## Choosing the biaxial strain in the (001) plane for a set density in FeO (rock salt)

At which biaxial strain in the (001) plane does the density of FeO (rock salt) reach 6.166 g/cm³, within 0.010 g/cm³? Calculations with PBEsol in Quantum ESPRESSO 7.5 answer this. The available settings are limited to -2, -1, 0, +1 and +2 %.

The search begins at 0 %, which gives 6.228 g/cm³. So far the value is too high. It is known that stretching a crystal usually lowers its density. This points to +2 % as the next setting. The result is 6.101 g/cm³. A linear estimate from the last two runs puts the target at about +1.0 %. The closest setting on offer is +1 %. It gives 6.164 g/cm³. This is within the tolerance of the target. The search ends with three runs in total.